The search covers 9 crystals of space group P-43m that contain phosphorus, looking for a band gap of 2.595 eV within 0.040 eV. I calculated the band gap for one candidate at a time, with PBE0@PBE in GPAW 26.7.0. Before these calculations, the structures were relaxed with PBE, which is a different method from the one used for the values here.

Before starting, we already had the mean atomic mass for all candidates, given in the following table.

| candidate | mean atomic mass (u) |
|---|---|
| Al4AsP3 | 34.5 |
| Ga4AsP3 | 55.8 |
| AlGa3P4 | 45.0 |
| Ga3InP4 | 56.0 |
| Y3BePS4 | 48.3 |
| In4AsP3 | 78.4 |
| Al4As3P | 45.5 |
| GaIn3P4 | 67.3 |
| Al3GaP4 | 34.3 |

Among crystals of space group P-43m that contain phosphorus, a higher mean atomic mass has mostly gone with a smaller band gap in earlier results. I used that to guide the choice.

For the first run I took In4AsP3, and the result is 1.390 eV.

Too low, so the next choice is a crystal whose mean atomic mass is lower. That is Y3BePS4, at 48.3 u, and it comes out at 3.317 eV.

Drawing a straight line through the last two points, the target should lie near a mean atomic mass of 59.6 u. The closest remaining candidate is Ga3InP4 at 56.0 u, which gives 2.453 eV.

A linear estimate from the last two runs gives a mean atomic mass of roughly 54.7 u. The nearest crystal still available is Ga4AsP3 (55.8 u), with a result of 2.579 eV.

This crystal is the answer, since its result is within the tolerance of the target.